The biaxial strain in the (0001) plane at which ZrHf4N5 (R-3m) reaches a target volume per atom

For ZrHf4N5 (R-3m), the biaxial strain in the (0001) plane is to be found at which the volume per atom comes to 11.23 Å³ ± 0.01 Å³. Each setting is calculated with PBEsol in VASP 6.6.1. Within this protocol, a run can be made at each of -1.5, -1, -0.5 and 0 %, and at no setting outside this list.

The first run, at 0 %, gives 11.42 Å³. So far the result is too high. It is known that stretching a crystal usually gives it more volume. The search therefore continues with -1 %, and the calculation returns 11.29 Å³. Assuming a straight-line dependence through the last two runs, the target would be met at about -1.46 %. At -1.5 %, the nearest available setting, the result is 11.23 Å³. This value satisfies the tolerance, so the protocol stops at this point.